The question addressed by these PBEsol calculations in VASP 6.6.1 is at which biaxial strain in the (001) plane the in-plane stress of CoRh2O4 (spinel) equals -5.2 GPa, within a tolerance of 0.5 GPa. Runs can be performed at -2, -1, +1 and +2 %, and at no settings in between.

The search begins at +1 %, with a result of 2.6 GPa. At this point the result is too high. It is known that more stretching needs more tensile stress. This points the search toward -1 %, where the value is -2.7 GPa. From the last two runs, a linear estimate puts the target at about -1.9 %. The closest setting available is -2 %, and there the result is -5.4 GPa. Since this falls within the tolerance, the search is finished.